This search looked for a crystal among 11 crystals that contain arsenic with a minimum direct gap of 1.06 eV, within 0.06 eV. The minimum direct gap was computed one candidate at a time, with PBE in CP2K 2026.2.

Before the search, the formation energy of each candidate was collected from earlier calculations:

```
candidate,formation energy (eV/atom)
Al5SbAs2P2 (I-4m2),-0.45
Al3AsP2 (P3m1),-0.60
GaIn3AsP3 (Amm2),-0.29
TaAsP4O10 (Pc),-1.63
Au2SbAsO8 (C2),-0.62
Al4As3P (R3m),-0.54
Al2Ga2AsP3 (R3m),-0.52
Al4As3P (I-42m),-0.54
CoAsP (P2_1),-0.34
Al4AsP3 (Amm2),-0.62
Ga5AsP4 (R3m),-0.44
```

For crystals that contain arsenic, earlier results had shown that a higher formation energy mostly went with a smaller minimum direct gap. The next candidate was chosen with this in mind.

1. For the first candidate, Al2Ga2AsP3, the minimum direct gap was 1.30 eV.
2. To bring the value down, a candidate with a higher formation energy was needed. The choice was Ga5AsP4, at −0.44 eV/atom, and its result was 1.05 eV.

Since this was close enough to 1.06 eV, this crystal was the one looked for and the search ended after two runs.